We looked for the biaxial strain in the (110) plane at which the density of TiRe2Mo (Heusler) comes to 14.397 g/cm³, allowing a tolerance of 0.030 g/cm³. Each run used PBE in the unnamed plane-wave code. Bear in mind that we can only look at -3, -2, -1 and 0 %, since those are the settings for which runs can be done here.

The first run, at 0 %, gives 14.054 g/cm³.
The value so far is too low. Since stretching a crystal usually lowers its density, the next setting to try is -1 %, which gives 14.223 g/cm³.
From the last two runs, a linear estimate places the target at about -2.0 %. At -2 %, the closest available setting, the result is 14.396 g/cm³.
That meets the target within the tolerance, which ends the search after three runs.